# Tuning the mean nearest-neighbour distance of Ge7Sn (P3m1) by biaxial strain in the (0001) plane

Target: a mean nearest-neighbour distance of 2.4816 Å for Ge7Sn (P3m1), within 0.0010 Å. Setting: biaxial strain in the (0001) plane. Method: GFN1-xTB in tblite. Calculations are available only at -3, -1.5, 0, +1.5 and +3 %.

The search begins at 0 %, with a result of 2.5034 Å. So far the value is too high. The next setting is −3 %, chosen because stretching a crystal usually moves its atoms apart. It gives 2.4816 Å. The target is reached within the tolerance. In total, two runs were made.